The aim here is to find which of 9 crystals of space group R-3m has a minimum direct gap of 0.5 eV within 0.1 eV, calculating the minimum direct gap with revPBE in GPAW for one candidate at a time. Before these calculations, all structures were relaxed with PBE. The candidates are listed below together with their mean atomic mass, known in advance.

```
candidate,mean atomic mass (u)
NaInF4,35.63
AlCuO2,30.63
NaInCl4,46.60
NaInBr4,76.24
BaMgC2O6,28.17
Cs2O,93.94
Pb2SeS,131.36
Ag2BrCl,82.77
NaAlO2,20.49
```

Among crystals of space group R-3m, a higher mean atomic mass has mostly gone along with a smaller minimum direct gap in earlier results, which served as a guide in this search. The first calculation, for Cs2O, gives a minimum direct gap of 1.2 eV. To bring the value down, the search moves to a higher mean atomic mass and takes Pb2SeS (131.36 u), which gives 0.5 eV. This is the crystal that was sought, and the search ends here.